## Determination of the biaxial strain in the (0001) plane at which MoSe2 (P6_3/mmc) attains a target strain normal to the plane

Calculations with LDA in GPAW were used to establish the biaxial strain in the (0001) plane at which MoSe2 (P6_3/mmc) attained a strain normal to the plane of 0.791 %, with a tolerance of 0.200 %. The grid of settings comprised -3, -1.5, +1.5 and +3 % only.

The initial setting was +3 %, giving -1.444 %. The value obtained so far was too low. Since a crystal that is stretched in a plane usually gets thinner across it, the next run used +1.5 %, which gave -0.740 %. According to a linear estimate based on the last two runs, the target lay at about -1.8 %. The next run was therefore made at -1.5 %, giving 0.781 %. The result met the target of 0.791 % within the tolerance, so no further runs were made.

For reference, the runs were collected in the table below, arranged in the sequence in which they were made.

```
strain (%)  normal strain (%)
3                      -1.444
1.5                    -0.740
-1.5                    0.781
```